# Which of the crystals of space group I4/mmm has the Fermi velocity we want?

Calculations with TPSS in VASP 6.6.1 are made one candidate at a time, to find which of 9 crystals of space group I4/mmm has a Fermi velocity of 2.8 ×10⁵ m/s, within 0.3 ×10⁵ m/s.

Known values of mean atomic mass for all candidates are collected below.

| candidate | mean atomic mass (u) |
|---|---|
| Ti2Cd | 69.4 |
| CuSn2 | 100.3 |
| AuSn2 | 144.8 |
| TaPd3 | 125.1 |
| Au | 197.0 |
| Rh | 102.9 |
| V2Al | 43.0 |
| VSi2 | 35.7 |
| Zr2Cd | 98.3 |

A useful pattern holds for crystals of space group I4/mmm in earlier results: a higher mean atomic mass mostly comes with a higher Fermi velocity.

The first candidate is Zr2Cd, and its Fermi velocity comes out as 3.4 ×10⁵ m/s.

Too high, then. Next is Ti2Cd, whose mean atomic mass of 69.4 u is lower, and it yields 2.8 ×10⁵ m/s.

That matches the target of 2.8 ×10⁵ m/s, so this crystal is the one sought.